**GaBPN (R3m) and its mean nearest-neighbour distance: a scan of thickness of a film with (11-20) faces**

Runs with PET-OMAD-S+D3(BJ) in UPET are used to determine the thickness of a film with (11-20) faces at which GaBPN (R3m) has a mean nearest-neighbour distance of 1.714 Å, within 0.002 Å. Runs can be carried out at 4.8, 6.4, 8 and 9.6 Å, and nowhere in between.

At 6.4 Å, the first calculation gives 1.697 Å. Too low, but with only one point the direction is unclear. A second run at 4.8 Å gives 1.684 Å.

Reversing direction, the next run at 8 Å gives 1.709 Å. Continuing in the same direction, the next run at 9.6 Å gives 1.715 Å. As this is within the tolerance around the target, the search ends.

Each calculation mentioned above appears in the following table, ordered as it was run.

```
thickness (Å)	mean nearest-neighbour distance (Å)
6.4	1.697
4.8	1.684
8	1.709
9.6	1.715
```